# Finding the isotropic strain that gives Lu (hcp) a chosen shortest interatomic distance

For Lu (hcp), the question is which isotropic strain brings the shortest interatomic distance to 3.46 Å within 0.01 Å. Calculations with PBE in the unnamed code were used to find out. It should be said that runs could only be carried out at -3, -2.5, -2, -1.5, 0, +0.5, +1.5, +2, +2.5 and +3 %, and no intermediate settings were considered.

A first run was made at 0 %, and the result is 3.41 Å. It is known that stretching the lattice lengthens the bonds. As the result up to this point was too low, this pointed towards +2 %, which gave 3.48 Å. A linear estimate based on the last two runs gives about +1.43 %. The nearest available setting is +1.5 %, and there the result is 3.46 Å. This is within the tolerance, so the search ended here.